I want to know at which biaxial strain in its plane the electron affinity of PbO (single layer) comes to 2.133 eV, within 0.006 eV. To find out, I run PBEsol calculations in VASP 6.6.1. For this question, I am limited to 0, +0.5, +1 and +1.5 %.

I start with a run at 0 % and obtain 2.052 eV.

At the extreme setting I started from, the result was too low. With just one direction left open, +1 % is next, and it gives 2.133 eV. The result is close enough to the target, so I end the search after two runs.